**Search for a chosen density of states near the Fermi level among crystals that contain tungsten**

Calculations with vdW-DF in SIESTA search 8 crystals that contain tungsten for a density of states near the Fermi level of 0.44 states/eV per atom, within 0.02 states/eV per atom. One candidate is calculated at a time.

The following table shows the mean nearest-neighbour distance for each candidate, taken from earlier calculations.

```
candidate          mean nearest-neighbour distance (Å)
NbWO5 (I4mm)                                    1.8948
WMoO5 (Amm2)                                    1.9225
NbWCN (R3m)                                     2.1825
WN (wurtzite)                                   2.0213
WSi2C3 (P3m1)                                   1.9404
Nb3W4Mo (Cmm2)                                  2.7770
Ti2CoCu3W2 (I4mm)                               2.5811
WO2 (rutile)                                    1.9953
```

In crystals that contain tungsten, the mean nearest-neighbour distance and the density of states near the Fermi level mostly rise together, as earlier results show. Those with a larger mean nearest-neighbour distance thus tend to have a higher density of states near the Fermi level. This guided the search.

The first calculation, for WSi2C3, gives 0.27 states/eV per atom.

The result is too low. The next crystal, NbWCN, has a larger mean nearest-neighbour distance of 2.1825 Å. It yields 0.38 states/eV per atom.

This falls short of the target. Ti2CoCu3W2 is chosen next, since its mean nearest-neighbour distance of 2.5811 Å is larger. The result is 0.93 states/eV per atom.

Of the values computed in three runs, the one for NbWCN (0.38 states/eV per atom) came closest. By those results and the search rule, the wanted crystal should have a mean nearest-neighbour distance between 2.1825 Å and 2.5811 Å. No untried candidate falls there, so the search ends without a result.